## Candidate search for a given minimum direct gap among crystals of space group P2_1/m

11 crystals of space group P2_1/m are candidates. Goal: minimum direct gap 2.94 eV within 0.10 eV. The minimum direct gap of each is computed in turn with PBE in the unnamed plane-wave code. For each candidate, the mean nearest-neighbour distance is already available from earlier calculations. Values are listed below.

| candidate | mean nearest-neighbour distance (Å) |
|---|---|
| BeGa2O4 | 1.7487 |
| TaNbO5 | 1.8834 |
| Zr2N2O | 2.0892 |
| Cs6InAs3 | 3.2835 |
| Y2Si2O7 | 1.7382 |
| SiGeSnN4 | 1.8172 |
| Y2O3 | 2.2618 |
| PbSeO3 | 1.8801 |
| NaBiO2 | 2.2046 |
| TaVO5 | 1.7934 |
| RbPH2O4 | 1.4639 |

Among crystals of space group P2_1/m, a larger mean nearest-neighbour distance mostly goes with a smaller minimum direct gap, according to earlier results. The search uses this.

The search begins with RbPH2O4, which gives 5.15 eV. Too high. Next is Y2O3, with the larger mean nearest-neighbour distance of 2.2618 Å, giving 2.88 eV. This crystal matches the target of 2.94 eV. The search ends after two runs.